This page records a search for the pressure that gives CaSiO3 (cubic perovskite) a mean nearest-neighbour distance of 1.918 Å, within 0.001 Å. All runs were made with CHGNet 0.3.0+D3(BJ) in the chgnet package. Runs may be carried out at 0, 3, 6 and 9 GPa, and at no other settings.

First, 0 GPa is tried. This gives 1.935 Å. It is known that pressure usually brings the atoms closer together. With the current value too high, the search was therefore moved to 3 GPa, which gave 1.928 Å. About 7.3 GPa is obtained as a linear estimate from the last two runs. 6 GPa is the nearest setting available, and 1.918 Å is found there. Since the tolerance is satisfied, the search stops at this point, after three runs.